At which biaxial strain in the (0001) plane does the volume per atom of Li2ZrMoO4 (P-6m2) reach 10.22 Å³, within 0.04 Å³? We answer this with PBEsol calculations in Quantum ESPRESSO 7.5. The available settings are -3, -1.5, 0, +1.5 and +3 %, and no others can be used for a run.

The starting run at 0 % comes out at 9.78 Å³. The value so far is too low. Since stretching a crystal usually gives it more volume, the next run uses +3 %, which gives 10.23 Å³. With this, we are within the tolerance of the target, and no further runs are needed.